Here the search runs over 10 films with (001) faces. The aim is an electron affinity of 3.3 eV, within 0.2 eV, and each candidate is calculated separately with PBE in VASP.

Previous calculations provide the mean nearest-neighbour distance for all candidates. They are shown in the table that follows.

```
candidate	crystal structure	film	mean nearest-neighbour distance (Å)
CrO2(001)	P4_2/mnm	7.3 Å	1.7826
Ba2HfO4(001)	I4/mmm	6.8 Å	2.3243
LaNbO4(001)	I4_1/a	11.7 Å	1.9641
HfO2(001)	P2_1/c	5.3 Å	1.9837
MgZnO2(001)	–	9 Å, Zn at the surface	2.1220
AlGaO3(001)	C2/m	5.6 Å	1.8876
PbS(001)	rock salt	18.1 Å	2.7879
NbInO4(001)	P2/c	5.2 Å	1.9152
SrO(001)	rock salt	15.6 Å	2.5467
Ag2CO3(001)	P2_1/m	5.0 Å	1.5633
```

In earlier results for films with (001) faces, the crystals whose mean nearest-neighbour distance is larger mostly have an electron affinity that is smaller. This trend guides the choice.

We begin with SrO(001) and obtain 1.1 eV. Too low. Following the rule of thumb, we choose MgZnO2(001), whose mean nearest-neighbour distance of 2.1220 Å is smaller, and find 3.3 eV. The result meets the target of 3.3 eV within the tolerance, and this crystal is the one sought.